## Search for a target Debye temperature among crystals of space group P6_3/mmc

This section searches 9 crystals of space group P6_3/mmc for one whose Debye temperature is 585 K, within 6 K. Each candidate is calculated separately with HSE06 in the unnamed code. The table below lists the mean nearest-neighbour distance of each candidate as obtained in earlier calculations.

```
candidate,mean nearest-neighbour distance (Å)
Nb2Al3Pt,2.614
Ta2Al3Ir,2.623
SrIrAs,2.712
Al3Co,2.405
LuTaN2,2.246
CdWN2,2.188
ZnWN2,2.127
Ta2Al3Pt,2.626
YTaN2,2.261
```

In selecting candidates, use was made of the observation that crystals of space group P6_3/mmc with a larger mean nearest-neighbour distance mostly have a lower Debye temperature, according to earlier results. The first candidate is Ta2Al3Ir, with a calculated Debye temperature of 429 K. The value falls short of the target. The next candidate therefore has a smaller mean nearest-neighbour distance: YTaN2, at 2.261 Å, which gives 609 K. To lower the result, a candidate with a larger mean nearest-neighbour distance is selected: Al3Co (2.405 Å), giving 587 K. Its value lies within the tolerance, and it is thus the crystal sought.